The aim is to find the pressure at which HfWN2 (P-6m2) has a lattice parameter a of 2.9199 Å, within 0.0010 Å. The lattice parameter a is calculated with r2SCAN in the unnamed plane-wave code. Calculations are available only at 0, 2, 4 and 8 GPa.

We start at 2 GPa, which gives 2.9358 Å. It is known that pressure usually shortens the lattice parameters. With the value so far too high, the search moves to 8 GPa, which yields 2.9198 Å. This meets the target of 2.9199 Å within the tolerance, and no further runs are needed. By interpolation, the setting for exactly 2.9199 Å is about 7.96 GPa.